Using PBEsol in VASP, we calculate the maximum zone-centre phonon frequency without LO shift of 10 crystals of space group P2_1/m one by one until a value of 876.8 cm⁻¹, within 30.0 cm⁻¹, turns up. Earlier calculations give the following values of mean nearest-neighbour distance for the candidates:

| candidate | mean nearest-neighbour distance (Å) |
|---|---|
| CuBiO2 | 1.9099 |
| Si2PbN4 | 1.7832 |
| LaCN2Cl | 1.8438 |
| WMoO6 | 1.8179 |
| CsClO3 | 1.8228 |
| Hf2GeN4 | 1.9409 |
| KIO3 | 2.0205 |
| NiPdSi2 | 2.3314 |
| Si2GeN4 | 1.7487 |
| HfNb | 2.8298 |

Earlier results for crystals of space group P2_1/m point to a trend. A larger mean nearest-neighbour distance mostly comes with a lower maximum zone-centre phonon frequency without LO shift, so we pick candidates accordingly.

Candidate one: HfNb. Result: 187.8 cm⁻¹.

That's too low, so next is a crystal with a smaller mean nearest-neighbour distance: NiPdSi2, at 2.3314 Å. It gives 394.1 cm⁻¹.

Because the result is too low, KIO3 is calculated next. Its mean nearest-neighbour distance of 2.0205 Å is smaller, and it yields 773.3 cm⁻¹.

A straight line through the last two results puts the target at a mean nearest-neighbour distance of about 1.9356 Å. Of the remaining candidates, Hf2GeN4 comes closest, with 1.9409 Å, and gives 885.8 cm⁻¹.

The result is close enough to 876.8 cm⁻¹, so we have found the crystal we were after.